Target: elastic constant C11 of 110.82 GPa, tolerance 10.00 GPa. Candidates: 12 crystals that contain aluminium. Method: PET-OMat-S+D3(BJ). Program: UPET. Calculations are made one candidate at a time.

Table: formation energy of each candidate, taken from earlier calculations.

```
candidate,formation energy (eV/atom)
Al4As3P (R3m),-0.446
AlGaIn2P4 (P-4m2),-0.325
ZnAlInSe4 (I-4),-0.684
AlGa2BN4 (P-42m),-0.832
Sc2AlInN4 (R-3m),-1.299
Sc2AlN3 (R3),-1.705
Al2GaSb2As (P3m1),-0.148
YSc2AlN4 (P4/mmm),-1.750
AlN (zinc blende),-1.535
AlInTe2 (P-6m2),-0.274
Al5BiSb4 (R3m),-0.004
Al2SeS (P-6m2),-0.772
```

For crystals that contain aluminium, earlier results indicate that formation energy and elastic constant C11 mostly move in opposite directions: a higher formation energy goes with a lower elastic constant C11. This relation is used to select candidates.

The search begins with Sc2AlInN4, which gives 384.72 GPa. Since the value exceeds the target, the search moves to a higher formation energy. Al2GaSb2As, at −0.148 eV/atom, gives 105.26 GPa. This crystal meets the criterion, which concludes the search.